Which of 14 crystals of space group Cmc2_1 has a longitudinal speed of sound of 3.4 km/s, within 0.2 km/s? Longitudinal speed of sound is calculated one candidate at a time with MACE-MPA-0 in MACE. Earlier calculations give the mean nearest-neighbour distance of each candidate:

| candidate | mean nearest-neighbour distance (Å) |
|---|---|
| Ba2CaAs2 | 3.080 |
| ScIn2N3 | 2.142 |
| Ga3P2N | 2.116 |
| Ge3N2O3 | 1.884 |
| Na2GeS3 | 2.414 |
| Si3SnC2 | 2.044 |
| B3PN2 | 1.689 |
| Mg3TeSe2 | 2.636 |
| Li2SnO3 | 1.962 |
| Zn2CdTe3 | 2.719 |
| Ta2NbN5 | 2.007 |
| Ge2N2O | 1.804 |
| Al3PN2 | 1.999 |
| Cs2TeSe2 | 3.053 |

The choice is guided by earlier results for crystals of space group Cmc2_1: where the mean nearest-neighbour distance is larger, the longitudinal speed of sound is mostly lower. The first candidate, Ta2NbN5, gives 6.1 km/s. This is too high, so a crystal with a larger mean nearest-neighbour distance is taken next: Mg3TeSe2, whose mean nearest-neighbour distance is 2.636 Å. It gives 4.3 km/s. By a straight line through the last two points, the target lies near 2.950 Å in mean nearest-neighbour distance. Cs2TeSe2 (3.053 Å) is nearest and gives 2.1 km/s. Linear estimate from the last two results: mean nearest-neighbour distance about 2.807 Å. Closest remaining is Zn2CdTe3, at 2.719 Å, giving 3.5 km/s. This crystal lies within tolerance of the target, and the search is complete.